We sought the strain along [0001] under uniaxial stress at which the effective hole mass of Al5GaN6 (P3m1) reaches 0.838 mₑ, within 0.020 mₑ, using PBEsol calculations in VASP. Runs can be carried out only at -1.2, 0, +1.2 and +2.4 %, with no intermediate settings.

The search starts at 0 % with a result of 0.764 mₑ. This is too low, and since a single run does not show which direction to take, a second run was made at +2.4 %, giving 0.712 mₑ. The direction proved wrong, so we continued at −1.2 %, on the opposite side, where the result is 0.883 mₑ. Neither −1.2 % nor 0 %, which are adjacent among the available settings, brings the result within the tolerance, even though the target of 0.838 mₑ lies between their results. The closest is −1.2 %, with 0.883 mₑ. On a straight line between the two results, the target would be reached at about −0.7 %.